### Finding the biaxial strain in the (110) plane that sets the minimum direct gap of SrHfO3 (P4/mbm)

We ask at which biaxial strain in the (110) plane the minimum direct gap of SrHfO3 (P4/mbm) reaches 3.612 eV, within 0.010 eV. PBE calculations in GPAW answer this. All geometries had been optimized with PBEsol before this work. Calculations are available only at -4.5, -3, -1.5 and 0 %.

A first run at 0 % yields 3.878 eV. The search began at an end of the available settings. That result exceeds the target. The next candidate is −1.5 %, on the only side left. It yields 3.806 eV. Drawing a straight line through the last two results points to about −5.5 %. At the nearest setting, −4.5 %, the result is 3.609 eV. This value is close enough to 3.612 eV. The search is complete after three runs.